## The electron affinity of films with (11-20) faces: a targeted search

The question addressed here is which of 14 films with (11-20) faces reaches an electron affinity of 4.0 eV, allowing a deviation of 0.1 eV. Candidates were calculated singly with HSE06 in VASP 6.6.1. Structural relaxation was carried out beforehand with PBEsol, and the resulting structures were used without further change. The following table lists the band gap of each candidate, taken from earlier calculations.

| candidate | crystal structure | film | band gap (eV) |
|---|---|---|---|
| NaLi5P2(11-20) | P3m1 | 6.5 Å | 1.55 |
| BN(11-20) | wurtzite | 5.1 Å | 5.38 |
| ScAlN2(11-20) | P3m1 | 8.3 Å | 3.13 |
| Al2GaP3(11-20) | P3m1 | 9.7 Å | 1.65 |
| ScInS2(11-20) | – | 7 Å, S at the surface | 1.41 |
| AlGaInAs3(11-20) | P3m1 | 8.2 Å | 1.73 |
| InAs(11-20) | wurtzite | 12.9 Å | 1.37 |
| CaCdAsBr(11-20) | P-6m2 | 7.2 Å | 2.45 |
| Li2SnN2(11-20) | P-3m1 | 8.1 Å | 1.66 |
| CuH(11-20) | wurtzite | 8.5 Å | 1.76 |
| InN(11-20) | wurtzite | 10.6 Å | 1.13 |
| Ge2SnS3(11-20) | P3m1 | 7.7 Å | 1.41 |
| MgZnO2(11-20) | P3m1 | 6.5 Å | 3.89 |
| MgCdSeS(11-20) | R3m | 4.2 Å | 3.60 |

In earlier results for films with (11-20) faces, crystals with a larger band gap have mostly shown a smaller electron affinity. This observation is used to choose among the candidates. A first calculation on MgCdSeS(11-20) yields 3.3 eV. The next candidate is CaCdAsBr(11-20), selected for its smaller band gap of 2.45 eV, since the previous value was too low. Its result is 2.5 eV. Contrary to the rule of thumb, the result for CaCdAsBr(11-20) moved away from the target, so the band gap is evidently not the only factor. The search continues. As the result falls short of the target, the search moves to a smaller band gap. The next candidate, InN(11-20) (1.13 eV), yields 4.7 eV. Linear estimate from the last two results: a band gap of about 1.55 eV. The closest remaining candidate is NaLi5P2(11-20), at 1.55 eV. It gives 2.2 eV. Linear estimate from the last two points: target at a band gap of about 1.25 eV. Closest remaining candidate: InAs(11-20), at 1.37 eV. Result: 4.0 eV. Since the value is within the tolerance, this crystal is identified as the one sought, and no further candidates need to be examined.